**Search over biaxial strain in the (10-10) plane for a chosen density in Ga2TeS (R-3m)**

At which biaxial strain in the (10-10) plane does the density of Ga2TeS (R-3m) come to 6.016 g/cm³, within 0.006 g/cm³? Calculations with PBEsol in VASP 6.6.1 are used to answer this. Calculations are available only at the following settings: -1, -0.5, 0, +0.5 and +1 %.

The first run, at +1 %, gives 5.892 g/cm³. As the result to date is too low, and because stretching a crystal usually lowers its density, the search moves to 0 %. This gives 5.956 g/cm³.

A linear estimate based on the last two runs gives about −0.94 %. Taking the nearest available setting, −1 %, the result is 6.016 g/cm³. That is close enough to 6.016 g/cm³, and no further runs are made. In total three runs were needed.

Below, the runs set out above are listed in full, in the order in which they were made.

```
strain (%)  density (g/cm³)
1                     5.892
0                     5.956
−1                    6.016
```